### Density of VW3S8 (Pmm2) as a function of share of W replaced by Mo, and where it meets the target

For VW3S8 (Pmm2), the aim is to find the share of W replaced by Mo at which the density becomes 5.52 g/cm³, within 0.10 g/cm³. This was done with PBE+D3(BJ), using VASP 6.6.1. I should say that runs are possible at 0, 33.3, 66.7 and 100 % and at nothing in between.

The first setting tried was 100 %, and it gave 4.85 g/cm³. Next comes 33.3 %, with a result of 6.25 g/cm³. The reason for this choice is that the first run, at an end of the available settings, gave a value that was too low, which leaves only one side open.

A straight line through the last two runs reaches the target at about 68 %. The nearest setting available is 66.7 %, which gave 5.56 g/cm³. This result is close enough to 5.52 g/cm³, so no further runs are needed. The search took three runs in total.